### A screen of crystals that contain lanthanum by formation energy

Among 10 crystals that contain lanthanum, one was sought with a formation energy of -2.00 eV/atom, within 0.07 eV/atom. The PBEsol calculations, run in the unnamed code, took one candidate at a time.

Below are the candidates together with their mean nearest-neighbour distance, as found in earlier calculations.

\begin{tabular}{lr}
\hline
candidate & mean nearest-neighbour distance (Å) \\
\hline
LaNb2InO7 (I-4m2) & 2.06 \\
LaNiPO (P4/nmm) & 2.29 \\
LaCrBiO (P4/nmm) & 2.54 \\
LaAuPb (P6\_3mc) & 2.97 \\
NaLaPb2O6 (P4/mmm) & 2.27 \\
La2AlInO6 (R-3) & 2.03 \\
LaY2AlO6 (P3m1) & 2.18 \\
La2MgHfO6 (R3) & 2.12 \\
La3InO (Pm-3m) & 2.71 \\
LaYV2O8 (I-4) & 1.84 \\
\hline
\end{tabular}

For crystals that contain lanthanum, earlier results suggested that a larger mean nearest-neighbour distance usually meant a higher formation energy, so the search followed that lead.

The first candidate was LaCrBiO, with a formation energy of -1.39 eV/atom.

With the result too high, the next pick was LaNiPO, whose mean nearest-neighbour distance was smaller at 2.29 Å. It gave -2.01 eV/atom.

That was close enough to -2.00 eV/atom, so this crystal was the one the search had been looking for. It took two runs.